Sought is the biaxial strain in the (010) plane that brings the density of Zr3HfN4 (Cmmm) to 8.92 g/cm³, to within 0.02 g/cm³, as calculated with PBEsol in CP2K. The setting must be one of -1.6, -0.8, 0, +0.8 and +1.6 %, as no other runs are possible.

Run one is made at 0 % and gives 9.03 g/cm³. Here the value is too high. It is known that stretching a crystal usually lowers its density, so +0.8 % is chosen next. The run gives 8.91 g/cm³. Here the result meets the target of 8.92 g/cm³ within the tolerance, and the search is finished.